Tuning the density of Si6Ge7Sn (R3) through the biaxial strain in the (0001) plane

For Si6Ge7Sn (R3), where does the density hit 4.07 g/cm³, to within 0.01 g/cm³, as we vary the biaxial strain in the (0001) plane? We find out with PET-OMat-S in UPET 0.3.1. We're limited here, because the only settings available for a run are -1.6, -0.8, 0, +0.8 and +1.6 %.

We start at 0 %, which gives 4.13 g/cm³. The value so far is too high, and since stretching a crystal usually lowers its density, the next setting to try is +0.8 %, which gives 4.07 g/cm³. That is within the tolerance of the target, so the search stops here.